## Finding the pressure that gives Cd2AsI (P-6m2) the wanted volume per atom

At what pressure does the volume per atom of Cd2AsI (P-6m2) come to 26.994 Å³, within 0.050 Å³? This is settled by calculations with GPAW 26.7.0 using r2SCAN. It should be kept in mind that the available settings are limited to 0, 0.5, 1 and 2 GPa.

The search begins at 0 GPa, where the result is 27.326 Å³.

The result so far was too high, and since pressure lowers the volume per atom, the next run used 0.5 GPa, which gave 27.028 Å³. Since this meets the target of 26.994 Å³ within the tolerance, the search ended here, having required two runs in all.